The search described below seeks the biaxial strain in the (100) plane at which ReWS4 (Cm) has a mean nearest-neighbour distance of 2.3973 Å, within 0.0004 Å, with every run done with PBE+D3(BJ) in VASP. Runs are available at -1.5, 0, +1.5 and +3 % and at no other settings, which means the setting in question can only be one of these.

Starting at 0 %, the calculation gives 2.3912 Å.

It is known that stretching a crystal usually moves its atoms apart. With the current value too low, this pointed the search toward +3 %, and the run there gave 2.3971 Å.

The run at +3 %, with 2.3971 Å, meets the target of 2.3973 Å, and the search ends after two runs.